Finding the pressure that gives MnGaPd2 (Heusler) a chosen volume per atom

The question now is at which pressure the volume per atom of MnGaPd2 (Heusler) reaches 14.469 Å³, to within 0.070 Å³. I answer it with MACE-MPA-0 calculations in MACE 0.3.16. For this question I work with the settings 0, 5, 10 and 20 GPa only, because those are the ones at which a run can be done.

The first run, at 0 GPa, gives 14.958 Å³.
The current result is too high. I use the fact that pressure lowers the volume per atom, so 10 GPa is the natural next step. It gives 14.142 Å³.
The linear estimate from the last two runs is about 6.0 GPa. The nearest setting I can use is 5 GPa, and there I obtain 14.515 Å³.
That is within the tolerance, so I stop here.